One of 12 crystals of space group R-3m that contain nitrogen is to be identified whose band gap comes to 2.45 eV, within 0.10 eV. The candidates are calculated in turn with PBE in FLEUR MaX-R8.1. All calculations use structures relaxed beforehand with PBEsol. Known values of the mean atomic mass for the candidates are as follows.

```
candidate	mean atomic mass (u)
Y4InN5	54.0
Y2ScAlN4	38.2
Y2ScGaN4	43.6
Hf4CN3	96.0
Y2ScInN4	49.2
Al4GaN5	24.8
YAlN2	36.0
Hf4NbN5	87.7
InAuN2	85.0
TiSnN2	48.6
ZrTaNb2N4	64.3
Y2Al5InN8	33.7
```

Earlier results for crystals of space group R-3m that contain nitrogen show that those with a higher mean atomic mass mostly have a smaller band gap. This guides the choice of the next candidate.

Starting with ZrTaNb2N4, one obtains 0.00 eV. The value lies below the target. Choosing a lower mean atomic mass, the next candidate is Al4GaN5 at 24.8 u, giving 3.25 eV. Joining the two most recent results by a straight line indicates a mean atomic mass of about 34.5 u. Among those left, Y2Al5InN8 (33.7 u) lies nearest and gives 0.85 eV. The search ends without a match. Judging by the results so far and by the rule that guided the search, the wanted crystal should have a mean atomic mass between 24.8 u and 33.7 u, yet none of the untried candidates falls in that interval. The closest result was that of Al4GaN5, at 3.25 eV.